Task: among 12 crystals that contain aluminium, find one with a density of 4.06 g/cm³ ± 0.40 g/cm³. Candidates are calculated one by one with AM05 in VASP. For every candidate the mean atomic mass is known beforehand. It is given below.

| candidate | structure | mean atomic mass (u) |
|---|---|---|
| AlNi | P4/mmm | 42.8 |
| GaAl3As4 | P-43m | 56.3 |
| Ta3AlC2 | P6_3/mmc | 99.0 |
| Sc2AlInO6 | R3 | 32.8 |
| YAlO3 | cubic perovskite | 32.8 |
| Al2CoRu | P4/mmm | 53.5 |
| Al3Pd2 | P-3m1 | 58.8 |
| AlAs | zinc blende | 51.0 |
| AlPt3 | Cu3Au type | 153.1 |
| AlAgSe2 | I-42d | 73.2 |
| Al2Mo | Cmmm | 50.0 |
| Al2CO | P-6m2 | 20.5 |

The selection was guided by earlier results for crystals that contain aluminium, according to which those with a higher mean atomic mass mostly have a higher density.

Starting with AlAgSe2, a density of 5.00 g/cm³ is obtained.

Since the result is too high, GaAl3As4 follows, its mean atomic mass being lower at 56.3 u. It gives 4.07 g/cm³.

With this result the search ends, since this crystal is the one being looked for.